At which share of Te replaced by Se does the volume per atom of Te (P3_121) reach 28.95 Å³, within 0.30 Å³? We answer this with PBE+D3(BJ) calculations in Quantum ESPRESSO 7.5. No setting other than 0, 33.3, 50, 91.7 and 100 % can be sampled.

The search begins at 50 %, with a result of 28.06 Å³. The value is too low. To learn which way to move, a second run at 100 % is made, giving 24.45 Å³.

A linear estimate from the last two points places the target near 37.7 %. We run the closest setting, 33.3 %, and obtain 28.91 Å³. This lies within the tolerance, and the search ends after three runs.